The question here is at which biaxial strain in its plane the mean nearest-neighbour distance of Bi2Se3 (single layer) reaches 2.9377 Å, within 0.0010 Å. I answered it with PBE calculations in CP2K. Runs are possible only at the following settings: 0, +1, +2 and +3 %.

I started at +3 %. This gives 2.9661 Å. So far the result is too high. Since stretching a crystal usually moves its atoms apart, the next setting should be +1 %. The run with +1 % gives 2.9466 Å. A straight line through the last two runs reaches the target at about +0.1 %. The nearest available setting is 0 %. It gives 2.9372 Å. This value is close enough to 2.9377 Å. No further runs are needed.

The table below lists all runs described above, in the order they were made.

| strain (%) | mean nearest-neighbour distance (Å) |
|---|---|
| 3 | 2.9661 |
| 1 | 2.9466 |
| 0 | 2.9372 |